### Adjusting the thickness of a film with (11-20) faces to reach a target band gap in Zn2SeS (P3m1)

Using HSE06+D3(BJ)-ATM in the unnamed code, I searched for the thickness of a film with (11-20) faces at which the band gap of Zn2SeS (P3m1) equals 3.15 eV, within a tolerance of 0.03 eV. The calculations used crystal structures that had previously been relaxed with PBE. Only the settings 4, 5.9, 7.9 and 9.9 Å can be run, and no values in between.

A first run at 5.9 Å gave a value of 3.40 eV. The result is too high, but a single run cannot indicate the direction. A second run at 4 Å gave 3.80 eV. The value moved the wrong way. Going instead to 7.9 Å, on the opposite side, gave 3.30 eV. The direction was right, though the step was too small. A run further on, at 9.9 Å, gave 3.15 eV. With this result the target is met within the tolerance, after four runs.